Calculations with PET-MAD-S 1.6+D3(BJ) in UPET 0.3.1 are used to find at which pressure the change in volume per atom of ZrSnS4 (P2/m) comes to -5.68 %, within 0.20 %. Calculations can be done at 0.5, 1, 1.5 and 2 GPa only.

We start at 1.5 GPa. The result is -4.43 %. Too high. A second run at 1 GPa is needed to see the trend. It gives -3.16 %.

A linear estimate from the last two runs puts the target near 1.99 GPa. We run at 2 GPa, the closest setting, and get -5.56 %. The target is met within the tolerance, and the search is complete.